Screening crystals that contain magnesium for a chosen formation energy

Aim of this series: pick out, from 11 crystals that contain magnesium, a crystal with a formation energy of −2.3275 eV/atom within 0.1000 eV/atom, calculating one candidate at a time with MACE-MPA-0 in MACE. For each candidate the mean nearest-neighbour distance had been calculated before. The table gives these values.

```
candidate   structure  mean nearest-neighbour distance (Å)
Mg3ZnO4         P-6m2                                 2.02
MgCu2SnS4       P-3m1                                 2.26
Ba4MgO5          I4/m                                 2.46
MgGa4CdO8         R3m                                 1.97
Mg3SeS2            Cm                                 2.49
MgScNO         P4/mmm                                 2.19
Y2MgO4         I4/mmm                                 2.05
Mg3CdTe3Se       Pmm2                                 2.72
MgAl2O4          Imma                                 1.86
MgSc2Ga2       P4/mbm                                 2.73
MgSn3S4          R-3m                                 2.83
```

Among crystals that contain magnesium, a larger mean nearest-neighbour distance had mostly gone with a higher formation energy in earlier results. The search was steered by this.

The first crystal calculated was MgAl2O4, with a result of −3.0840 eV/atom. To bring the value up toward the target, a larger mean nearest-neighbour distance was tried: Y2MgO4, at 2.05 Å, which gave −3.2156 eV/atom. Contrary to the guide, Y2MgO4 gave a result further from the target, which showed that the mean nearest-neighbour distance was not all that counted. Search continued. Result too low. Moved to a larger mean nearest-neighbour distance with MgCu2SnS4 (2.26 Å): −0.4196 eV/atom. A straight line through the last two results put the target at a mean nearest-neighbour distance of about 2.12 Å. Of those left, MgScNO came nearest (2.19 Å) and gave −2.3271 eV/atom. That matched the target of −2.3275 eV/atom within the tolerance, and the search among crystals stopped here.